For Al3GaBi4 (P-43m), we look for the biaxial strain in the (001) plane that brings the density to 5.987 g/cm³, to within 0.006 g/cm³, using PBE calculations in SIESTA 5.4.2. For this, the options are -1, -0.5, 0, +0.5 and +1 %, with nothing outside that list.

The search opens with a run at −0.5 %. The result is 6.071 g/cm³. 0 % comes next, because the value is too high and stretching a crystal usually lowers its density. This run gives 6.043 g/cm³. By a linear estimate from the last two points, the target sits at about +1.00 %. The run at +1 %, the closest available, gives 5.985 g/cm³. This result is within tolerance, and the search is done.